To establish the biaxial strain in the (110) plane at which the volume per atom of Ca2Ni2O5 (P4/mmm) equaled 11.60 Å³ to within 0.03 Å³, a series of SG4 calculations was run in VASP. Only the settings 0, +1.2, +2.4 and +3.6 % were available for the calculations.

The starting point was 0 %, with a result of 11.03 Å³. The next step followed from the fact that stretching a crystal usually gives it more volume. Given that the value so far was too low, +1.2 % was evaluated and produced 11.21 Å³. A linear estimate from the last two runs placed the target near +3.8 %. The run at +3.6 %, the closest available setting, yielded 11.58 Å³. With this value within the tolerance, the search ended.

The runs were performed in the sequence given in the following table.

\begin{tabular}{lr}
\hline
strain (\%) & volume per atom (Å³) \\
\hline
0 & 11.03 \\
1.2 & 11.21 \\
3.6 & 11.58 \\
\hline
\end{tabular}